We want the strain along [110] under uniaxial stress at which CdSe (zinc blende) has a density of 5.526 g/cm³. A deviation of up to 0.005 g/cm³ is acceptable. The calculations use PBE0 in the unnamed code. Only the settings -3, -1.5, 0, +1.5 and +3 % are open to us.

First run: at 0 %, the result is 5.497 g/cm³.

At this point the value is too low. A known fact helps here: stretching a crystal usually lowers its density. It points the search toward −1.5 %. The value for −1.5 % is 5.523 g/cm³.

The result is close enough to 5.526 g/cm³. The search is complete after two runs.